The search is for a crystal among 11 crystals that contain arsenic whose formation energy is −2.270 eV/atom within 0.100 eV/atom. Calculations with SevenNet-l3i5 in SevenNet are done for one candidate at a time. The mean atomic mass is already known for every candidate and is listed below.

```
candidate     structure  mean atomic mass (u)
ZnSnAsP      I2_12_12_1                    72
Al5GaAs5P          P3m1                    51
Na3AsS4           P-43m                    34
Mn2Cu2PbAs         P4mm                    87
Ga3AlAs4           P3m1                    67
Ga3InAs2P2           Cm                    67
Al3InSb2AsP          Cm                    68
GeAsO3            Fm-3m                    39
Sr2NbAsO6        P4/mmm                    44
GaIn3As2N2           Pm                    74
Li2BiAsF12          P-1                    33
```

Previous results on crystals that contain arsenic were used as a guide. For these, a higher mean atomic mass has mostly been accompanied by a higher formation energy.

For Na3AsS4, taken as the first candidate, −0.743 eV/atom is obtained. To bring the result down, Li2BiAsF12 was tried, having a lower mean atomic mass of 33 u. It gives −2.313 eV/atom. This crystal meets the tolerance and is the one that was looked for.